Goal: find the thickness of a film with (10-10) faces that brings the mean nearest-neighbour distance of CuSn (NiAs type) to 2.538 Å, give or take 0.002 Å. Method: PBEsol, code: GPAW. The setup allows runs at 3.6, 7.1, 10.7 and 14.3 Å and at nothing in between.

The first run, at 10.7 Å, gives 2.565 Å. We are above the target and do not yet know which way to move. So the next run is at 14.3 Å, which gives 2.567 Å. Going the other way this time, we run at 7.1 Å and obtain 2.538 Å. That meets the target of 2.538 Å within the tolerance, so no further runs are needed.